GaPO4 (P3_121): adjusting pressure to reach a chosen minimum direct gap

We want to find the pressure at which the minimum direct gap of GaPO4 (P3_121) reaches 5.05 eV, within 0.02 eV. To answer this, we run calculations with LDA in Quantum ESPRESSO 7.5. The calculations are possible at 0, 4, 8 and 16 GPa and at no other setting.

We begin with a run at 0 GPa, which gives 4.81 eV.

I start at one end of the range, and the result falls short. This leaves settings on one side only. With 8 GPa, the value becomes 5.05 eV.

This meets the target of 5.05 eV within the tolerance, and the search finishes after two runs.